To locate the biaxial strain in its plane giving a film height of 3.10 Å (within 0.01 Å) for HfNbS4 (single layer), a series of CHGNet 0.3.0 calculations was run in the chgnet package. The grid of settings comprised -2, -1, 0, +1 and +2 % only.

At +1 %, the initial calculation yielded 2.96 Å. As the first result lay below the target and its dependence on the setting was not yet known, the next run was made at 0 %. This gave 3.00 Å. A straight line through the last two runs reached the target at about -2.5 %. The nearest available setting was -2 %, which gave 3.10 Å. This was within the tolerance, and the search ended.